We sought the share of O replaced by S at which the maximum zone-centre vibration frequency of SrNiO3 (P6_3/mmc) reaches 601.8 cm⁻¹, within 6.0 cm⁻¹, using PET-MAD-S 1.6 calculations in UPET. Runs can be carried out only at 0, 33.3, 66.7 and 100 %, with no intermediate settings.

We began at 66.7 %, which yields 583.9 cm⁻¹.

Being too low, this value called for a second run to establish the direction, and at 0 % we find 679.2 cm⁻¹.

Since the target falls between the values at 0 % and 66.7 %, we chose 33.3 %, which lies in between, and obtained 598.0 cm⁻¹.

With this result inside the tolerance, the search stops, having taken three runs in total.

Interpolated between the runs, the setting giving precisely 601.8 cm⁻¹ lies at about 31.7 %.